Finding the share of Ge replaced by Sn that gives Si5Ge3C4 (Pm) a chosen lattice parameter a

We look for the share of Ge replaced by Sn at which the lattice parameter a of Si5Ge3C4 (Pm) reaches 5.261 Å within 0.050 Å, and answer this with PBE calculations in VASP. Only the settings 0, 33.3, 66.7 and 100 % are open to calculation.

The first run, at 100 %, gives 5.917 Å. A first result above the target at the outermost setting leaves only one direction open. The search therefore turns to 33.3 % and finds 5.054 Å.

Between 33.3 % and 100 % the result passes the target, so we run at 66.7 % next. This gives 5.266 Å. The value falls within the tolerance, and the search concludes here. Between the runs, the value of exactly 5.261 Å corresponds to about 65.9 %.